**Dependence of the band gap of K2SiF6 (Fm-3m) on pressure**

The pressure is varied until the calculated band gap of K2SiF6 (Fm-3m) comes within 0.02 eV of 12.33 eV. All runs use mBJ in VASP 6.6.1. The structures used here had been relaxed previously with a separate method, PBEsol. Results may be obtained at 0, 3, 6, 9 and 12 GPa, but not at intermediate or other settings.

The initial run is made at 0 GPa and gives 11.90 eV. The value from the first run was too low, and that run already used an extreme setting. So the search can only go one way. 6 GPa comes next and gives 12.12 eV. Drawing a straight line through the two latest results gives about 11.7 GPa for the target. The run is made at 12 GPa, the nearest available setting, and yields 12.34 eV. This satisfies the tolerance. In total the search comprised three runs.

All calculations described above are summarized below in chronological order.

```
pressure (GPa)  band gap (eV)
0                       11.90
6                       12.12
12                      12.34
```